The aim is to determine the share of Se replaced by Cl at which the lattice parameter a of ZnCdSe2 (P3m1) reaches 4.152 Å to within 0.006 Å. The question is addressed through calculations with PBEsol in GPAW. Runs were possible at 0, 5.56, 12.5 and 25 % only, and the discussion below is confined to these settings.

A first run is made at 12.5 %, yielding 4.175 Å. The result is too high. Since one run alone does not indicate the direction in which to proceed, a further calculation follows at 25 %, which yields 4.232 Å. Drawing a straight line through the two most recent results, the target would be met at approximately 7.5 %. The calculation is therefore made at 5.56 %, the nearest available setting, and gives 4.150 Å. The deviation from the target is within the tolerance. The search is accordingly complete after three runs.